The question is which pressure gives TiAu (CsCl type) a volume per atom of 16.311 Å³, to within 0.040 Å³. I answered it with MS0 calculations in VASP 6.6.1. Runs are only available at 0, 2.5, 5 and 7.5 GPa.

A first run at 0 GPa gives 17.040 Å³. Since pressure lowers the volume per atom and the value so far is too high, 5 GPa is the next setting to try. It gives 16.528 Å³. A linear estimate from the last two runs points to about 7.1 GPa, so I ran the nearest setting, 7.5 GPa: 16.305 Å³. That is close enough, so the search stops after three runs.

Every run above is in the table below, in the order it was made.

| pressure (GPa) | volume per atom (Å³) |
|---|---|
| 0 | 17.040 |
| 5 | 16.528 |
| 7.5 | 16.305 |